Choice of biaxial strain in the (001) plane for a target strain normal to the plane in RhBi2 (P2_1/c)

I ask at which biaxial strain in the (001) plane the strain normal to the plane of RhBi2 (P2_1/c) reaches 2.1 %, within 0.3 %, and answer it with r2SCAN calculations in VASP. I can only run calculations at the following settings: -3, -1.5, +1.5 and +3 %.

At +3 % the result is -2.3 %. The value so far is too low. Since a crystal that is stretched in a plane usually gets thinner across it, I move to -1.5 %, which gives 1.3 %. The linear estimate through the last two points is -2.5 %. Taking the nearest available setting, -3 %, I obtain 2.7 %. Since the settings -3 % and -1.5 % are adjacent and bracket 2.1 % without either coming within the tolerance, no setting satisfies the target. I take -3 %, with 2.7 %, as the closest result. Linear interpolation between the two suggests about -2.4 %.